The aim is to find the share of In replaced by Hg at which In4PN3 (Pmm2) has a lattice parameter b of 7.5688 Å (within 0.0050 Å), using PET-OMat-S calculations carried out with UPET. At 0, 6.25, 12.5 and 25 %, and at no other setting, runs could be performed.

Starting at 25 %, the calculation yields 7.6010 Å. Here the opening run sat at a limit of the range and came out too high. The search therefore turns to the remaining side, where 6.25 % gives 7.5339 Å. A linear estimate from the last two points puts the target near 16.0 %, so the next run is at 12.5 %, the closest available setting. It yields 7.5687 Å. This lies within the tolerance, so the search ends here.

Listed in the following table, in the order in which they were carried out, are all runs described above.

| share replaced (%) | b (Å) |
|---|---|
| 25 | 7.6010 |
| 6.25 | 7.5339 |
| 12.5 | 7.5687 |